### Locating the biaxial strain in the (0001) plane that gives YScInN3 (P3m1) a chosen mean nearest-neighbour distance

For YScInN3 (P3m1), the question is which biaxial strain in the (0001) plane gives a mean nearest-neighbour distance of 2.342 Å, to within 0.003 Å. It is answered with PET-OMAD-S calculations in UPET 0.3.1. Calculations are restricted to -3, -1.5, 0, +1.5 and +3 %, with no values in between.

The first run, at -1.5 %, gives 2.291 Å. With the result too low and given that stretching a crystal usually moves its atoms apart, the search moves to 0 %: 2.308 Å. By a linear estimate the target lies at about +3.0 %. The nearest setting is +3 %, and it returns 2.341 Å. That meets the target of 2.342 Å within the tolerance, and the search stops after three runs.

The table below gives every run, in chronological order.

```
strain (%)  mean nearest-neighbour distance (Å)
-1.5                                      2.291
0                                         2.308
3                                         2.341
```